Screening crystals of space group Pmn2_1 by mean nearest-neighbour distance

This exercise looks for a mean nearest-neighbour distance of 2.0207 Å, within 0.0300 Å, among 14 crystals of space group Pmn2_1. Candidates are run one after the other with LDA in CP2K 2026.2.

The mean atomic mass of every candidate is already known and is listed below.

<table>
<tr><th>candidate</th><th>mean atomic mass (u)</th></tr>
<tr><td>Al2NCl</td><td>25.9</td></tr>
<tr><td>TiNiSi2</td><td>40.7</td></tr>
<tr><td>GeSn2C</td><td>80.5</td></tr>
<tr><td>GaInSeS</td><td>73.9</td></tr>
<tr><td>ZnNiAs2Te2</td><td>88.2</td></tr>
<tr><td>GaHO2</td><td>25.7</td></tr>
<tr><td>ZrNiGe2</td><td>73.8</td></tr>
<tr><td>Sb4Se3S3</td><td>82.0</td></tr>
<tr><td>CrCS</td><td>32.0</td></tr>
<tr><td>TiAl2Cu</td><td>41.3</td></tr>
<tr><td>ZrTiSn2</td><td>94.1</td></tr>
<tr><td>In2NCl</td><td>69.8</td></tr>
<tr><td>AlInAsP</td><td>61.9</td></tr>
<tr><td>SiGe3</td><td>61.5</td></tr>
</table>

The search is guided by earlier results for crystals of space group Pmn2_1: where the mean atomic mass is higher, the mean nearest-neighbour distance is mostly larger too.

We start with ZrTiSn2 and obtain a mean nearest-neighbour distance of 2.7655 Å. The value is too high. TiAl2Cu, with a lower mean atomic mass of 41.3 u, comes next and gives 2.5544 Å. We need a lower value and therefore a lower mean atomic mass. The next candidate, GaHO2 (25.7 u), yields 1.3783 Å. Drawing a straight line through the last two results gives a mean atomic mass of about 34.2 u for the target. Next, then, is CrCS (32.0 u), with 1.7890 Å. A straight line through the last two results puts the target at a mean atomic mass of about 35.6 u. Of those left, TiNiSi2 comes nearest (40.7 u), and it gives 2.3712 Å. The earlier results narrow the wanted mean atomic mass to the range from 32.0 u to 40.7 u. None of the candidates not yet computed lies inside it, so the search stops here. The result closest to 2.0207 Å was that of CrCS, 1.7890 Å.